ZrFe2 (cubic Laves): adjusting strain along [110] under uniaxial stress to reach a given volume per atom

The aim is to find the strain along [110] under uniaxial stress at which ZrFe2 (cubic Laves) has a volume per atom of 13.68 Å³ to within 0.01 Å³, using EAM in LAMMPS. The settings open to us are limited to -2.25, -1.5, -0.75 and 0 %.

A first calculation at −0.75 % yields 13.63 Å³.

The value so far is too low. Since stretching a crystal usually gives it more volume, the next run uses 0 %, which gives 13.67 Å³. That is within the tolerance of the target, so the search stops here.